**Finding a target band gap among crystals of three elements**

Among 11 crystals of three elements, one is sought with a band gap of 0.91 eV, within 0.10 eV. Since each band gap must be calculated with r2SCAN in GPAW, the candidates are taken one by one. Before the present calculations, all structures were relaxed with PBE. For all candidates, the mean atomic mass is known in advance:

| candidate | structure | mean atomic mass (u) |
|---|---|---|
| LuTaO4 | Cmmm | 70.0 |
| Ta2WC3 | P-3m1 | 97.0 |
| B2PN | P3m1 | 16.7 |
| Si2GeSn3 | Imm2 | 80.8 |
| LaNi2P2 | I4/mmm | 63.6 |
| GeSnO3 | Amm2 | 47.9 |
| ZnCuS2 | P-4m2 | 48.3 |
| AlGaSe3 | R3c | 66.7 |
| Sc5InN6 | P2/m | 35.3 |
| LiGaO2 | P4_12_12 | 27.2 |
| Cs2WCl6 | Fm-3m | 73.6 |

The choice is guided by earlier results for crystals of three elements, which show that those with a higher mean atomic mass mostly have a smaller band gap.

1. For LaNi2P2, taken first, the result is 0.00 eV.
2. The value is below the target, which points to a lower mean atomic mass. Accordingly, ZnCuS2 (mean atomic mass 48.3 u) is calculated and gives 0.00 eV.
3. The result falls short of the target. The next candidate therefore has a lower mean atomic mass: Sc5InN6 (35.3 u), which gives 0.95 eV.

Since this is within the tolerance, this crystal is the one that was looked for.